This experiment searches 11 crystals of space group C2/m that contain tungsten for a density of states near the Fermi level of 0.36 states/eV per atom, with a tolerance of 0.01 states/eV per atom. The density of states near the Fermi level of each candidate is obtained separately with PBE in GPAW.

The table below lists the volume per atom of each candidate, taken from earlier calculations.

```
candidate,volume per atom (Å³)
TaGa6W,15.89
Ta3WC4,11.02
VWSi4,13.33
HfGa6W,16.39
TiGa6W,15.64
W3Mo2,15.98
WMoSi4,13.66
TiW4,16.06
WSiGe,14.56
ZrGa6W,16.44
W5Mo2,16.02
```

Earlier work on crystals of space group C2/m that contain tungsten shows that a larger volume per atom is mostly found together with a higher density of states near the Fermi level, and this is used to direct the search.

The search starts with Ta3WC4, which gives 0.33 states/eV per atom. The result falls short of the target. The next candidate therefore has a larger volume per atom: VWSi4 (13.33 Å³), which gives 0.34 states/eV per atom. Below target. Next: WMoSi4, larger volume per atom (13.66 Å³). Result: 0.09 states/eV per atom. The result for WMoSi4 moved away from the target, contrary to the working rule, so the volume per atom is not all that counts. The search continues. Since the value lies below the target, ZrGa6W is chosen for its larger volume per atom of 16.44 Å³. Its result is 0.35 states/eV per atom. This crystal meets the target of 0.36 states/eV per atom, which concludes the search after four runs.